This search looks among 11 crystals that contain magnesium for one whose formation energy equals −0.841 eV/atom, within 0.090 eV/atom. Candidates are calculated one after the other with MACE-MPA-0 in MACE 0.3.16. Earlier calculations provide the mean nearest-neighbour distance for every candidate, as shown in the following table.

| candidate | structure | mean nearest-neighbour distance (Å) |
|---|---|---|
| MgZn4Cd3O8 | P3m1 | 2.0304 |
| MgCd5Te6 | Pm | 2.8616 |
| Mg2Cd6Se5S3 | Cm | 2.5877 |
| MgIn2GeO6 | P4/mmm | 2.0062 |
| Mg2Ge2Sb3P | C2 | 2.5162 |
| MgAl2O4 | Imma | 1.8612 |
| Mg2ZnSe2S | I-4m2 | 2.4956 |
| SrMg2O3 | Immm | 2.1457 |
| Mg2ZnCdSe4 | Pm | 2.5617 |
| Mg2HgS3 | P3m1 | 2.4969 |
| MgZnCd2Se4 | P222_1 | 2.5729 |

For crystals that contain magnesium, earlier results indicate that the formation energy is mostly higher where the mean nearest-neighbour distance is larger. The search uses this to decide which candidate to try. Starting with Mg2HgS3, the calculated formation energy is −0.982 eV/atom. Because the value is too low, the search turns to Mg2ZnCdSe4, which has a larger mean nearest-neighbour distance (2.5617 Å). The calculation gives −0.961 eV/atom. The result is below the target. The search therefore moves to a crystal with a larger mean nearest-neighbour distance, Mg2Cd6Se5S3 (2.5877 Å), which gives −0.803 eV/atom. The search is complete after three runs, because this crystal matches the target within the tolerance.